Our target is a density of 6.772 g/cm³ for NbTl6AsSe8 (P-43m), with a tolerance of 0.010 g/cm³. The quantity to vary is the biaxial strain in the (001) plane. Calculations are done with PBE in VASP. Runs are possible only at the settings -3, -2, -1 and 0 %.

At 0 %, the calculation gives 6.495 g/cm³.
We have a value that is too low. It is known that stretching a crystal usually lowers its density. That points the search toward -2 %. With -2 % we obtain 6.680 g/cm³.
The linear estimate is -3.0 %. Of the available settings, -3 % is nearest. It yields 6.772 g/cm³.
The value matches the target within the tolerance. The search is complete after three runs.